Sought here is the pressure at which Ni2SiGe (Heusler) attains a volume per atom of 11.6 Å³, within 0.1 Å³, as calculated with rev-vdW-DF2 in CP2K 2026.2. Runs are restricted to 0, 4, 8 and 12 GPa, and no intermediate settings can be computed.

A first run at 0 GPa results in 12.4 Å³. Because pressure lowers the volume per atom, a value that is too high calls for a move toward 4 GPa. The run there gives 12.1 Å³. According to a straight line through the last two runs, about 10.7 GPa should meet the target. The run at 12 GPa, the closest setting, gives 11.6 Å³. This lies within the tolerance, and the search ends here.